The question is which of 12 crystals that contain lead has a band gap of 0.5 eV, within 0.1 eV. I calculate the band gap for one candidate at a time with LDA in FLEUR MaX-R8.1. Before these calculations, I had relaxed the crystal structures with PBE. The mean atomic mass is already known for each candidate:

```
candidate     structure  mean atomic mass (u)
AlPbAsSe         P4/mmm                  97.0
CsPbF3           I4/mcm                  79.4
AgAuPb4            I422                 188.9
ScNbPb2O6          Amm2                  64.8
Cd3Pb              R-3m                 136.1
Ca3PbF8            Cmmm                  40.0
PbSbAsO6           P312                  55.5
SnPb4Te2SeS2       Imm2                 134.6
BaHf2PbO6        P4/mmm                  79.8
Ge2PbTe3          P-3m1                 122.5
Ca2Sn2Pb3Sb       P-4m2                 132.6
Ba2ZrPbO6        P4/mmm                  66.9
```

Guide for the search: among crystals that contain lead, earlier results show that a higher mean atomic mass mostly comes with a smaller band gap.

For the first candidate, Ca3PbF8, the result is 5.0 eV. Too high. The next candidate has a higher mean atomic mass: Cd3Pb (136.1 u). The result is 0.0 eV. Drawing a straight line through the last two results gives a mean atomic mass of about 126.5 u for the target. Of those left, Ge2PbTe3 is closest, at 122.5 u. The result is 0.5 eV. The result is close enough to 0.5 eV, so this crystal is my answer.